The aim is to find, among 14 crystals of space group P4/mmm, one with a mean nearest-neighbour distance of 2.09 Å within 0.03 Å. Candidates are calculated one after the other with PBE in the unnamed code. Each candidate's mean atomic mass is known beforehand and is given here.

```
candidate	mean atomic mass (u)
AlCo2W	82.17
CsYCr2O6	42.18
NaGaTeSe	74.82
NaHg2SI	116.63
Mn6InAuC2	66.54
HfTiPb2O6	73.68
LiGe2BiO6	45.72
Sr2ZrSnO6	48.12
CsCa2Nb3O10	40.74
Na2CaIN	45.39
Sn2AsP	85.83
Y2Ga8Co	72.23
GaInTe2	109.94
Ta2MnFe	118.17
```

Earlier results for crystals of space group P4/mmm show that those with a higher mean atomic mass mostly have a larger mean nearest-neighbour distance. This trend guides the choice of candidates.

For the first candidate, Mn6InAuC2, the mean nearest-neighbour distance comes out as 2.13 Å.

The value is too high, so we turn to Sr2ZrSnO6, whose mean atomic mass is lower at 48.12 u. Its result is 2.23 Å.

Contrary to the rule of thumb, Sr2ZrSnO6 lies further from the target. The mean atomic mass alone does not decide the result, and the search goes on. Being above the target, this calls for a lower mean atomic mass. CsYCr2O6, at 42.18 u, gives 2.07 Å.

With a result inside the tolerance, this is the crystal sought, found after three runs.